Matching a required formation energy within crystals of space group P-6m2

Goal: among 11 crystals of space group P-6m2, find one with a formation energy of −1.336 eV/atom within 0.080 eV/atom. The formation energy is computed with SevenNet-0+D3(BJ) in SevenNet 0.13.0 for one candidate after another. The mean atomic mass of each candidate is known in advance, as listed here.

| candidate | mean atomic mass (u) |
|---|---|
| GaInTeSe | 98 |
| Lu4P2O3 | 90 |
| KCdCO3F | 33 |
| CsCdCO3F | 46 |
| NaCdCO3F | 31 |
| HfSiO4 | 45 |
| GaTlBi2O6 | 79 |
| RbCdCO3F | 40 |
| Ga2TeSe | 87 |
| WMoS4 | 68 |
| Ga2CuAgO4 | 47 |

I picked the candidate using earlier results for crystals of space group P-6m2, where the formation energy is mostly higher when the mean atomic mass is higher.

The first candidate is CsCdCO3F, with a formation energy of −1.752 eV/atom. That is too low, so the next candidate should have a higher mean atomic mass. I chose WMoS4, whose mean atomic mass is 68 u. It gives −1.029 eV/atom. That is too high, so the next candidate should have a lower mean atomic mass. I chose Ga2CuAgO4, whose mean atomic mass is 47 u. It gives −1.341 eV/atom. Ga2CuAgO4 meets the target with −1.341 eV/atom, after three runs.